We want the pressure at which RbBr (rock salt) has a minimum direct gap of 5.05 eV, to within 0.03 eV, and we find it with r2SCAN calculations in VASP 6.6.1. Results can be obtained for 0, 1, 2, 3 and 4 GPa and nothing in between.

At 3 GPa, the first calculation comes out at 5.30 eV. It is too high so far, but one run alone cannot tell us which way to move. A second run at 1 GPa gives 5.05 eV. This is close enough to the target of 5.05 eV, and the search stops.